Using PBE+SOC in SIESTA, we searched for the biaxial strain in the (0001) plane giving a strain normal to the plane of 0.185 % for BaO (NiAs type), to within 0.040 %. The available runs covered -1, -0.5, +0.5 and +1 % and no other settings.

The first run, at -1 %, gave 0.384 %. -0.5 % came next and gave 0.189 %. It was chosen because the value had been too high and a crystal that is stretched in a plane usually gets thinner across it. This was within the tolerance, and the search ended after two runs.